The question is which of 10 crystals that contain lanthanum has a formation energy of -0.395 eV/atom, within 0.090 eV/atom. I calculated the formation energy one candidate at a time with PBEsol in VASP. The table below lists the volume per atom of every candidate, as known from earlier calculations.

<table>
<tr><th>candidate</th><th>structure</th><th>volume per atom (Å³)</th></tr>
<tr><td>LaP3O9</td><td>C222_1</td><td>13.9</td></tr>
<tr><td>LaGa5Ir</td><td>P4/mmm</td><td>19.0</td></tr>
<tr><td>La2ZrPbO6</td><td>P2_1/c</td><td>15.9</td></tr>
<tr><td>La2Au4HgGe</td><td>R-3m</td><td>21.9</td></tr>
<tr><td>La5Sn3Cl</td><td>P6_3/mcm</td><td>29.6</td></tr>
<tr><td>Li4La4SiGe5</td><td>Cm</td><td>20.8</td></tr>
<tr><td>LaYRu4Si4</td><td>Cmmm</td><td>16.8</td></tr>
<tr><td>LaTi2BiO6</td><td>R32</td><td>12.0</td></tr>
<tr><td>Ba3LaSi8</td><td>Cmmm</td><td>23.5</td></tr>
<tr><td>LaTiNO2</td><td>Pmma</td><td>12.1</td></tr>
</table>

For crystals that contain lanthanum, earlier results show that those with a larger volume per atom mostly have a higher formation energy, so I used that to guide the choice.

For LaTi2BiO6, my first candidate, the formation energy is -2.757 eV/atom.

That is too low. The next candidate has a larger volume per atom. It is Ba3LaSi8, at 23.5 Å³, and it gives -0.439 eV/atom.

That matches -0.395 eV/atom, so this is the crystal I was after, found in two runs.